### Which biaxial strain in the (10-10) plane gives Ti (hcp) the volume per atom we want?

For Ti (hcp), the aim is a volume per atom of 15.952 Å³, within 0.020 Å³. The question is what biaxial strain in the (10-10) plane gets there, and LDA calculations in GPAW answer it. The calculations can only be run at a fixed set of settings: -2.4, -1.6, -0.8 and 0 %.

A first calculation is made at 0 %. It returns 16.077 Å³. The result so far is too high, and physics points the way: stretching a crystal usually gives it more volume. Moving accordingly to -0.8 % gives 15.956 Å³. This lands close enough to the target of 15.952 Å³, and the search stops there.